# The strain along [0001] under uniaxial stress at which NbMoN2 (P-6m2) reaches a chosen uniaxial stress

We look for the strain along [0001] under uniaxial stress that brings the uniaxial stress of NbMoN2 (P-6m2) to -8.458 GPa, allowing a deviation of 0.800 GPa. Each run uses PBE in VASP. Keep in mind that the crystal can be computed at -1.6, -0.8, +0.8 and +1.6 % only.

We start at +1.6 %. The result is 7.996 GPa. The value so far is too high. Since more stretching needs more tensile stress, the next setting to try is -0.8 %, which gives -4.205 GPa.

From a straight line through the two latest points, the target should be near -1.64 %. At -1.6 %, the nearest possible setting, we get -8.561 GPa. The search is therefore complete after three runs, with the result within the tolerance.